For BaO2 (I4/mmm), the strain along [110] under uniaxial stress is adjusted until the calculated band gap lies within 0.004 eV of 3.863 eV. All runs use HSE06@PBE in GPAW. All calculations use structures previously relaxed with PBEsol. The set of permitted settings is restricted to -1.5, 0, +1.5 and +3 %.

Starting at 0 %, the result is 3.898 eV. The value is above the target. To find which way the setting must move, a second run is made at +3 %, which gives 3.833 eV. Assuming a straight line through the last two results, the target lies near +1.6 %. The run is made at the closest available setting, +1.5 %, and gives 3.860 eV. The deviation from 3.863 eV is within the tolerance. The search is complete after three runs.